# Finding the strain along [100] under uniaxial stress that gives Si5GeC4 (Imm2) the wanted uniaxial stress

We want to find the strain along [100] under uniaxial stress at which Si5GeC4 (Imm2) has a uniaxial stress of 5.287 GPa, within 0.600 GPa. The runs are done with PET-MAD-S 1.6 in UPET 0.3.1. Keep in mind that calculations are available only at -2, -1, +1 and +2 %, so the answer has to be one of these settings.

A first run at -2 % gives -6.412 GPa. So far the result is too low. Recall that more stretching needs more tensile stress. Following that, we try +1 % next and obtain 2.868 GPa. Drawing a straight line through the last two results, we expect the target at about +1.8 %. The nearest setting we can use is +2 %, and it gives 5.630 GPa. That is close enough to the target of 5.287 GPa, and the search ends after three runs.

The table below lists all runs described above, in the order in which they were made.

```
strain (%)  uniaxial stress (GPa)
-2                         -6.412
1                           2.868
2                           5.630
```